# Pressure required for a target mean nearest-neighbour distance in La2Y2Si3 (P-6m2)

At which pressure does the mean nearest-neighbour distance of La2Y2Si3 (P-6m2) come to 2.74 Å, within 0.01 Å? Calculations with PBE in CP2K 2026.2 are used to answer this. Only the following settings can be computed: 0, 1.5, 3 and 4.5 GPa.

Starting at 0 GPa, the result is 2.79 Å.

The next run uses 1.5 GPa and gives 2.77 Å. It was chosen because the value so far is too high and pressure usually brings the atoms closer together.

Since the last step fell short of the target, the next setting is 3 GPa. The result is 2.74 Å.

The value falls inside the tolerance, which ends the search.

Runs described in this section are collected below in the order they were carried out.

| pressure (GPa) | mean nearest-neighbour distance (Å) |
|---|---|
| 0 | 2.79 |
| 1.5 | 2.77 |
| 3 | 2.74 |